# Matching a wanted minimum direct gap within films with (100) faces that contain nitrogen

The task is to pick out, from 10 films with (100) faces that contain nitrogen, one with a minimum direct gap of 0.74 eV within 0.08 eV. The candidates are calculated singly with PBEsol in VASP 6.6.1.

Here is the mean nearest-neighbour distance of every candidate, as found in earlier calculations.

```
candidate       crystal structure                   film  mean nearest-neighbour distance (Å)
RbPC2N2(100)                    –  9 Å, P at the surface                               1.5614
CsCSN(100)                   Pnma                 15.9 Å                               1.7807
In3As2N(100)                 Imm2                  8.0 Å                               2.2889
In5P3N2(100)                 Imm2                  7.8 Å                               2.2749
GaAl3N4(100)               Pmn2_1                  4.7 Å                               1.8333
Sc3Al2N5(100)                C2/m                 17.7 Å                               2.0324
YSc2In3N6(100)               C2/m                 13.9 Å                               2.2618
AlIn2N3(100)               Cmc2_1                 15.3 Å                               1.9706
Ga2PN(100)                 Pmn2_1                  7.0 Å                               1.9927
NaLiAsPN4(100)                I-4                  9.9 Å                               1.7883
```

For films with (100) faces that contain nitrogen, past results suggest that a smaller minimum direct gap usually comes with a larger mean nearest-neighbour distance. We pick candidates with that in mind.

First up is CsCSN(100), with a minimum direct gap of 4.30 eV. That is too high, so we moved to a crystal with a larger mean nearest-neighbour distance: In3As2N(100), at 2.2889 Å. It gives 0.79 eV. With that, we have found the crystal we wanted, and no further candidates need checking.